**Determination of the biaxial strain in the plane normal to [001] at which GaSb (zinc blende) attains a specified shortest interatomic distance**

The biaxial strain in the plane normal to [001] at which the shortest interatomic distance of GaSb (zinc blende) reaches 2.640 Å, within 0.001 Å, is sought. It is determined by calculations with PBEsol in the unnamed code. Runs are limited to the following settings: -3, -2.5, -2, -1, -0.5, 0, +0.5 and +3 %.

A first calculation is made at +0.5 %, with the result 2.651 Å. So far the value is too high. It is known that stretching a crystal usually moves its atoms apart, and the search is therefore moved to -2 %, where 2.627 Å results.

A straight line through the last two runs reaches the target at about -0.65 %. The nearest available setting, -0.5 %, gives 2.642 Å. Since the target falls between the values obtained at -2 % and -0.5 %, a run is made at -1 %, between them, giving 2.637 Å. A setting that meets the tolerance is not found. The target, 2.640 Å, is bracketed by the results for the neighbouring settings -1 % and -0.5 %. The closer of these is -0.5 %, which gives 2.642 Å. An estimate of about -0.70 % for the setting that would reach the target is obtained by linear interpolation.

In the table below, each run is given in the order in which it was performed.

```
strain (%)  shortest distance (Å)
0.5                         2.651
-2                          2.627
-0.5                        2.642
-1                          2.637
```